Among 9 films that contain sulfur, one with an electron affinity of 4.07 eV is wanted, to within 0.07 eV. The electron affinity is obtained for each candidate in turn with HSE06@PBE, using GPAW 26.7.0. Before these calculations, the crystal structures were relaxed with r2SCAN. Values of the band gap for all candidates, obtained in earlier calculations, are collected in the table below.

<table>
<tr><th>candidate</th><th>crystal structure</th><th>film</th><th>band gap (eV)</th></tr>
<tr><td>Pb2SeS(110)</td><td>P4/mmm</td><td>9.0 Å</td><td>1.254</td></tr>
<tr><td>Pb4TeSeS2(100)</td><td>C2/m</td><td>21.1 Å</td><td>1.043</td></tr>
<tr><td>MgPbS2(010)</td><td>Pmmn</td><td>14.2 Å</td><td>1.934</td></tr>
<tr><td>RbKS3(100)</td><td>Cmc2_1</td><td>7.4 Å</td><td>2.698</td></tr>
<tr><td>Li3AlGa2Se3S3(010)</td><td>Cm</td><td>11.0 Å</td><td>3.048</td></tr>
<tr><td>CdPb2S3(100)</td><td>Immm</td><td>8.0 Å</td><td>2.023</td></tr>
<tr><td>CdS(10-10)</td><td>NiAs type</td><td>6.6 Å</td><td>1.554</td></tr>
<tr><td>BaZrS3(100)</td><td>Pnma</td><td>14.2 Å</td><td>2.353</td></tr>
<tr><td>KAuS(100)</td><td>Cmcm</td><td>9.4 Å</td><td>2.919</td></tr>
</table>

Earlier results for films that contain sulfur show that those with a larger band gap mostly have a smaller electron affinity. This trend, which holds for films that contain sulfur, guides the choice of candidates. First, RbKS3(100) is calculated, giving an electron affinity of 2.51 eV. This is too low, so the next candidate has a smaller band gap: CdS(10-10), with 1.554 eV. It gives 4.65 eV. A linear estimate based on the last two results puts the required band gap at about 1.864 eV. The nearest candidate left is MgPbS2(010), with 1.934 eV, and the calculation gives 3.03 eV. Summary of the unsuccessful search: according to the rule used and the results to date, the required band gap lies between 1.554 eV and 1.934 eV. No candidate left untried falls in that range. Closest value: 4.65 eV, obtained for CdS(10-10).